# Si3GeSn2 (P3m1): finding the right share of Si replaced by Pb for a target mean nearest-neighbour distance

Take Si3GeSn2 (P3m1). Which share of Si replaced by Pb gives it a mean nearest-neighbour distance of 2.6947 Å, to within 0.0200 Å? We'll find out by running PBEsol in VASP 6.6.1. Runs are possible at 0, 33.3, 66.7 and 100 %. That's the full list.

We start at 33.3 %. That gives 2.6296 Å. The value is too low. To see which way it moves, we need a second run. At 0 % it's 2.4754 Å. Wrong direction. We turn around and try 66.7 %. Result: 2.6950 Å. This one is within the tolerance. So we are finished. It took three runs.

Here is the full list of runs, in the order they were done.

```
share replaced (%)  mean nearest-neighbour distance (Å)
33.3                                             2.6296
0                                                2.4754
66.7                                             2.6950
```